**Finding the strain along [001] under uniaxial stress that gives K2PtCl4 (P4/mmm) a chosen volume per atom**

At what strain along [001] under uniaxial stress does the volume per atom of K2PtCl4 (P4/mmm) reach 28.637 Å³, within 0.020 Å³? Calculations with PBEsol in VASP 6.6.1 answer this. Each run must use one of the listed settings. These are -1.5, -0.75, 0, +0.75 and +1.5 %.

At 0 %, the first run gives 28.524 Å³.

Our value is too low. Because stretching a crystal usually gives it more volume, the search moves toward +1.5 %. That run gives 28.777 Å³.

The linear estimate from the last two runs is +0.67 %. Nearest to that is +0.75 %, which gives 28.651 Å³.

Close enough. The target of 28.637 Å³ is reached, and the search ends after three runs.